Search over strain along [110] under uniaxial stress for HfTiN2 (P4/mmm). Goal: density 9.84 g/cm³ ± 0.01 g/cm³. Each run uses PBE in CP2K 2026.2. Runs are available only at -1.6, -0.8, 0, +0.8 and +1.6 %.

The search begins at 0 %, with a result of 9.89 g/cm³. Current result: too high. Because stretching a crystal usually lowers its density, the search moves to +0.8 %. Result: 9.84 g/cm³. The result lies within tolerance. Total: two runs.